# Adjusting the strain along [010] under uniaxial stress to set the minimum direct gap of MgZnSiO4 (Imma)

We determine, through calculations with PBE+D3(BJ) in SIESTA, the strain along [010] under uniaxial stress at which the minimum direct gap of MgZnSiO4 (Imma) equals 3.19 eV within 0.02 eV. The crystal structures used here had been relaxed beforehand with a different method, r2SCAN. Runs were possible at -2.4, -1.2, 0, +1.2 and +2.4 % and at no other settings, which limits the question to these points.

We begin at 0 %, which yields 3.27 eV. The result lies above the target, and with only one run the direction is unknown, so a second run follows at -2.4 %, giving 3.45 eV. Following a linear estimate of about +1.1 % from the last two runs, we take the closest available setting, +1.2 %, which gives 3.18 eV. This meets the target of 3.19 eV within the tolerance, and the search stops.